### Which strain along [0001] under uniaxial stress gives AlAgS2 (P3m1) the required band gap

We search for the strain along [0001] under uniaxial stress that brings the band gap of AlAgS2 (P3m1) to 2.17 eV within 0.02 eV, using r2SCAN in VASP. We can run calculations only at -0.75, 0, +0.75 and +1.5 %.

At +0.75 %, the first run yields 2.23 eV. With the value too high and only one run done, we test +1.5 % to find the direction. It returns 2.13 eV. This search ends without a qualifying setting. The neighbouring settings +0.75 % and +1.5 % bracket the target of 2.17 eV, and neither falls within the tolerance. The closest result belongs to +1.5 %, at 2.13 eV. Linear interpolation between the two results gives about +1.20 % for the target.